To find which of 16 films with (010) faces reaches a surface energy of 0.53 J/m² within 0.08 J/m², the candidates are calculated one after another with GPAW 26.7.0 at the LDA level.

Earlier calculations provide the mean nearest-neighbour distance for every candidate, as summarised below.

\begin{tabular}{lrrr}
\hline
candidate & crystal structure & film & mean nearest-neighbour distance (Å) \\
\hline
Bi3SbTe4S2(010) & Cm & 8.5 Å & 2.71 \\
CaHfPt2(010) & Amm2 & 8.5 Å & 2.69 \\
NiPdSi2(010) & Pmn2\_1 & 16.0 Å & 2.31 \\
AlIn3As4(010) & Cm & 8.4 Å & 2.51 \\
ZrTiSi2(010) & P2\_1/m & 7.3 Å & 2.48 \\
GeSe2(010) & Fdd2 & 15.5 Å & 2.36 \\
AuSe(010) & C2/m & 3.7 Å & 2.42 \\
TaVF(010) & Cm & 6.1 Å & 2.08 \\
NiGe(010) & Pnma & 3.4 Å & 2.33 \\
TaNbW2O8(010) & Cmmm & 10.4 Å & 1.95 \\
CaSn(010) & Cmcm & 16.9 Å & 3.04 \\
TaNbN2(010) & Imm2 & 4.3 Å & 2.05 \\
AlIn2As2P(010) & Cm & 4.1 Å & 2.40 \\
AlGa4As5(010) & Cm & 4.0 Å & 2.38 \\
ScCoSi(010) & Pnma & 5.9 Å & 2.36 \\
Al2In2As3P(010) & Cm & 10.2 Å & 2.44 \\
\hline
\end{tabular}

For films with (010) faces, earlier results show that the mean nearest-neighbour distance and the surface energy mostly move in opposite directions, with a larger mean nearest-neighbour distance usually coinciding with a lower surface energy, and the search made use of this.

1. The search starts with AlIn3As4(010), for which the calculation gives 0.68 J/m².
2. The value lies above the target, which points to a candidate whose mean nearest-neighbour distance is larger. For CaHfPt2(010), with 2.69 Å, the result is 1.54 J/m².
3. The result for CaHfPt2(010) has moved away from the target, contrary to the rule of thumb, so the mean nearest-neighbour distance is evidently not all that matters. Because the last value is too high, CaSn(010) is chosen next for its larger mean nearest-neighbour distance of 3.04 Å, yielding 0.51 J/m².

As this result meets the target within the tolerance, this crystal is the one being looked for, and the search was complete after three runs.